Determination of the biaxial strain in the (010) plane at which Pb2TeSe (Pm) attains a specified strain normal to the plane

At which biaxial strain in the (010) plane does the strain normal to the plane of Pb2TeSe (Pm) come to 1.043 %, to within 0.200 %? This is answered here by PBE calculations using CP2K. Calculations are available only at the settings -3, -1.5, +1.5 and +3 %.

A first calculation is made at +1.5 %, with the result −0.948 %. A value that is too low has been obtained up to this point. Given that a crystal that is stretched in a plane usually gets thinner across it, the next run is made at −3 %. The result is 1.986 %. On a straight line through the last two results the target lies near −1.6 %. This is approximated by −1.5 %, which gives 0.948 %. The tolerance is met, and no further runs are needed. In all, three runs were made.